Using SIESTA 5.4.2 with vdW-DF-C09, we determined which pressure brings the lattice parameter c of AlAuTeSe (Pmm2) to 5.3235 Å, allowing a deviation of 0.0200 Å. Runs are available at 0, 2, 4, 6 and 8 GPa and at no other settings.

We began at 4 GPa, which yields 5.4756 Å. Because pressure usually shortens the lattice parameters, a result that is too high points towards 8 GPa. The calculation at that setting gives 5.3173 Å.

This lies within the tolerance, and the search ends here. Interpolated between the calculated settings, the exact value 5.3235 Å lies at approximately 7.84 GPa.